The biaxial strain in the (001) plane at which FeCoNi2 (Pmmm) reaches the target mean nearest-neighbour distance

The aim is to find the biaxial strain in the (001) plane at which FeCoNi2 (Pmmm) has a mean nearest-neighbour distance of 2.445 Å, to within 0.004 Å. Each run uses EAM in LAMMPS. Calculations are available only at -3, -2, -1 and 0 %.

The search begins at 0 %, which gives 2.491 Å. The value so far is too high. Since stretching a crystal usually moves its atoms apart, the next setting is -1 %. It gives 2.470 Å.

A straight line through the last two runs reaches the target at about -2.2 %. The nearest available setting is -2 %, which gives 2.445 Å. This meets the tolerance. The search is complete.